We search 13 crystals that contain silicon for one with a minimum direct gap of 1.126 eV, within 0.100 eV, and calculate each candidate in turn with PBEsol in GPAW 26.7.0. We take the structures from an earlier relaxation with r2SCAN.

Below, each candidate comes with its known mean atomic mass.

| candidate | mean atomic mass (u) |
|---|---|
| Sc2SiSnO7 (Cm) | 31.70 |
| Si3GeO8 (Pmmm) | 23.74 |
| SiGe3O8 (C2) | 31.16 |
| Y2Si2S7 (C2/m) | 41.67 |
| Ti2SiGeO8 (Imm2) | 27.04 |
| HfSiO4 (Ima2) | 45.10 |
| Mg3ZnSi2Ge2O12 (P1) | 26.59 |
| Mg2SiSnN4 (C2) | 31.43 |
| Cu2HgSiS4 (I-42m) | 60.50 |
| SiGe3 (P-4m2) | 61.49 |
| Si5Sn (I-4m2) | 43.19 |
| HfSiC2 (P6_3mc) | 57.65 |
| Be2SiSnP4 (I-4) | 36.09 |

Among crystals that contain silicon, a higher mean atomic mass mostly goes with a smaller minimum direct gap, according to earlier results. This guides which candidate we try.

We start with SiGe3O8, which gives 3.805 eV. Since the value is too high, we try HfSiC2, which has a higher mean atomic mass (57.65 u). It gives 1.095 eV. That makes this crystal the one we want, and we stop here.